# Selection from crystals that contain antimony by volume per atom

Among 8 crystals that contain antimony, one with a volume per atom of 23.34 Å³ to within 0.20 Å³ was sought. Candidates were calculated one at a time with r2SCAN in VASP.

The table that follows gives the mean atomic mass of each candidate, known in advance.

```
candidate      structure  mean atomic mass (u)
Ga5InSbAs5          P3m1                    80
GeSb2Te2S2          Imm2                    91
Ga4Sb3As              Cm                    90
Ga4InSb3P2          Imm2                    82
Ta3SbN4O4             Cm                    65
In7Sb2As5            R3m                   102
SrZn2Sb2           P-3m1                    92
Al7InSb3As2P3         Pm                    57
```

In earlier results for crystals that contain antimony, a higher mean atomic mass usually came with a larger volume per atom. Candidates were selected with this in mind.

1. Calculation starts with SrZn2Sb2, which gives 27.26 Å³.
2. The value lies above the target. The search therefore moves to Ga5InSbAs5, whose mean atomic mass of 80 u is lower, and obtains 24.74 Å³.
3. As the value is above the target, Ta3SbN4O4 is chosen next for its lower mean atomic mass of 65 u, and it gives 13.58 Å³.

At the end of the search, no candidate matched. The results so far, combined with the rule that guided the selection, narrow the expected mean atomic mass to values between 65 u and 80 u. No candidate left untried falls within these bounds. The closest result, 24.74 Å³, was obtained for Ga5InSbAs5 over three runs in total.